The question: at which biaxial strain in the (100) plane does the mean nearest-neighbour distance of Si10GeSn5 (P2) reach 2.4662 Å, within 0.0008 Å? We answer it with GFN1-xTB calculations in tblite 0.8.0. Only -1, 0, +1 and +2 % can be used as settings.

The first run is at 0 %. It gives 2.4605 Å.

The current result is too low. We know that stretching a crystal usually moves its atoms apart. So we move to +1 %. The result there is 2.4657 Å. That is close enough to 2.4662 Å. We stop here.